**Picking one of the crystals that contain palladium by its mean nearest-neighbour distance**

Goal: a mean nearest-neighbour distance of 2.020 Å, within 0.010 Å, among 12 crystals that contain palladium. Method: PBEsol in GPAW, applied to one candidate after another.

The table gives the known mean atomic mass of each candidate:

```
candidate      structure  mean atomic mass (u)
CuPd           CsCl type                    85
Cs4NiPdAs4          C2/m                   100
Al3InPd2            Fmm2                    68
V3InCu3Pd           P4mm                    71
FeNi2Pd           P4/mmm                    70
ScPdSb      half-Heusler                    91
CoPdSO               R3m                    53
Pd3Pt3Sb2          I-4m2                   144
PdSn                R-3m                   113
Ca2CdPd2            Immm                    81
TiNb2PdSi4            Pm                    57
HfPdSi      half-Heusler                   104
```

Earlier results on crystals that contain palladium help here. Where the mean atomic mass is higher, the mean nearest-neighbour distance is mostly larger. The next candidate is chosen on this basis.

We start with PdSn. The result is 2.787 Å. Above the target, so we move to a lower mean atomic mass. CoPdSO (53 u) yields 2.023 Å. This crystal is the one sought. The search took two runs.